### Screening crystals that contain manganese for a given band gap

Using PBEsol+DMFT in w2dynamics 1.1.5 on the bands of Quantum ESPRESSO 7.5, we calculate the band gap of 9 crystals that contain manganese one by one until a value of 3.3 eV, within 0.1 eV, is found. The crystal structures had been relaxed with HSE06 before these calculations. The calculations assume a paramagnet at 600 K.

The mean atomic mass of each candidate is already known and is listed below.

\begin{tabular}{lr}
\hline
candidate & mean atomic mass (u) \\
\hline
ZrMnIrGe (F-43m) & 102.8 \\
Mn2As2O7 (C2/m) & 33.8 \\
La2MgMnO6 (R-3) & 45.3 \\
MnS (wurtzite) & 43.5 \\
Mn5HgSe2S4 (P3m1) & 63.5 \\
MgMnF6 (Fm-3m) & 24.2 \\
MnZnF6 (Fm-3m) & 29.3 \\
MnCuAgSiTe4 (I-4) & 95.6 \\
Mn3CdTe4 (P-43m) & 98.5 \\
\hline
\end{tabular}

Among crystals that contain manganese, a higher mean atomic mass mostly goes with a smaller band gap, according to earlier results. The search uses this trend.

As the first candidate, Mn5HgSe2S4 has a band gap of 1.1 eV. Being below the target, the result calls for a lower mean atomic mass. The next candidate, MgMnF6 at 24.2 u, gives 3.2 eV. This crystal meets the target, and no further candidates are examined.